Data for Ta2C (CdI2 type): density against biaxial strain in the (0001) plane

The biaxial strain in the (0001) plane at which the density of Ta2C (CdI2 type) comes to 15.518 g/cm³, within 0.040 g/cm³, is sought. Calculations were performed with PBEsol in GPAW. No settings other than -2, -1, 0, +1 and +2 % were considered in the calculations.

A first run is made at 0 %. It gives 15.172 g/cm³. The next run used -2 %, which gave 15.608 g/cm³. This setting was chosen on the side indicated by physics, since stretching a crystal usually lowers its density and the preceding value was too low. With the target between the values at -2 % and 0 %, -1 % is chosen next, giving 15.389 g/cm³. The closest result, 15.608 g/cm³, was obtained with -2 %, but it lies outside the tolerance, as does the result for the other neighbouring setting. Of the two settings, -2 % and -1 %, neither reaches 15.518 g/cm³, which lies between their results. Linear interpolation gives about -1.6 %.

The runs are summarized in the following table in the order in which they were made.

| strain (%) | density (g/cm³) |
|---|---|
| 0 | 15.172 |
| -2 | 15.608 |
| -1 | 15.389 |